**Matching a wanted volume per atom among crystals that contain tellurium**

Using PBEsol in VASP 6.6.1, I searched 10 crystals that contain tellurium for a volume per atom of 32.30 Å³, within 0.20 Å³, one calculation at a time.

The mean atomic mass is already known for all candidates, as listed here:

```
candidate          mean atomic mass (u)
Be5Hg2TeS6 (R3m)                     55
InAgTeSe (Pmm2)                     107
ScGeSbTe4 (P2)                      107
AlCuTe2 (P3m1)                       86
NbAg3TeS3 (R3m)                      80
Ca2MgTe3 (P-3m1)                     81
Zn3BeTe4 (R3m)                       89
MgZnCd2TeSe3 (P1)                    85
ZnCdHgTe3 (P3m1)                    127
CdTe (P6_3mc)                       120
```

Earlier results offer a useful hint for crystals that contain tellurium. Those with a higher mean atomic mass mostly also have a larger volume per atom, so I chose with that in mind. The search opens with Be5Hg2TeS6, whose volume per atom turns out to be 18.16 Å³. The result is below the target, so I picked ZnCdHgTe3, whose mean atomic mass is higher at 127 u. It gives 32.19 Å³. That value is what I was looking for, so the search ends with this crystal.